Calculations with PBEsol in VASP were used to find the pressure that brought the lattice parameter c of Co4Ni5Cu3 (Pmm2) to 10.3759 Å, within 0.0100 Å. Settings available for the runs: 0, 5, 10, 15 and 20 GPa. Nothing in between could be run.

The first run, at 0 GPa, gave 10.5191 Å. Since the value was too high and pressure usually shortens the lattice parameters, the setting was moved to 5 GPa. That run gave 10.4410 Å. The last two results, joined by a straight line, put the target near 9.2 GPa. The next run was at 10 GPa, the closest available, and gave 10.3700 Å. The search ended here, since the result was inside the tolerance. Total: three runs.